# Search over share of Ge replaced by C for a target formation energy in Si3Ge3N8 (Pm)

The task is to find the share of Ge replaced by C at which the formation energy of Si3Ge3N8 (Pm) reaches −0.7569 eV/atom, within 0.0300 eV/atom, using LDA calculations in CP2K 2026.2. The available settings were limited to 0, 33.3, 66.7 and 100 %.

At 0 %, the first run yields −0.9612 eV/atom. With the first setting already at the limit of the range and its result too low, every remaining candidate lies on one side. Next in line is 66.7 %, with a result of −0.6024 eV/atom. According to a straight line through the two latest runs, the target should be met near 38 %. The nearest setting, 33.3 %, gives −0.7646 eV/atom. Here the target of −0.7569 eV/atom is met within the tolerance, after three runs in total.